Which share of Te replaced by S gives SnTe (rock salt) the required lattice parameter a

We search for the share of Te replaced by S that brings the lattice parameter a of SnTe (rock salt) to 6.2766 Å within 0.0300 Å, using PET-OMat-S in UPET. The setup permits calculations at 0, 25, 50, 75 and 100 % and at no other settings.

We start at 100 % and obtain 5.8484 Å. The first run takes the outermost setting and undershoots the target. With settings available on one side only, 75 % comes next and produces 6.0149 Å. A linear estimate from the last two results points to roughly 36 %, so the next run goes to 25 %, the closest available setting, and returns 6.2857 Å. That meets the target of 6.2766 Å within the tolerance, and the search stops.

For reference, the table lists each run described above in order of execution.

```
share replaced (%)   a (Å)
100                 5.8484
75                  6.0149
25                  6.2857
```